We look for a crystal among 8 crystals of space group C2/m whose Debye temperature is 458 K, to within 20 K. Each candidate is calculated in turn with PET-OMat-S, using UPET 0.3.1. Known values of the mean atomic mass for the candidates are collected in this table.

```
candidate   mean atomic mass (u)
YScN2                         40
Cs3La2LuS6                    87
Hf2Ta3                       180
CrMo3N2                       61
Fe3Ni2Pt                      80
Zr2HfSn3N8                    59
HfTi2N3                       53
Li3Al2NiO6                    19
```

In earlier results for crystals of space group C2/m, crystals with a higher mean atomic mass were mostly found to have a lower Debye temperature. This is taken into account when selecting the next candidate.

A first calculation, for YScN2, yields 693 K.

Since the value is too high, the next candidate is Cs3La2LuS6, with a higher mean atomic mass of 87 u. Its result is 227 K.

A straight line through the last two results places the target at a mean atomic mass of about 64 u. The closest remaining candidate is CrMo3N2 (61 u), which gives 540 K.

This is too high, so a crystal with a higher mean atomic mass is next: Fe3Ni2Pt, whose mean atomic mass is 80 u. It gives 371 K.

The search ends here without a match. Based on the results so far and the rule that guided the search, the wanted crystal should have a mean atomic mass between 61 u and 80 u, but none of the untried candidates falls in that range. The closest result came from CrMo3N2, at 540 K.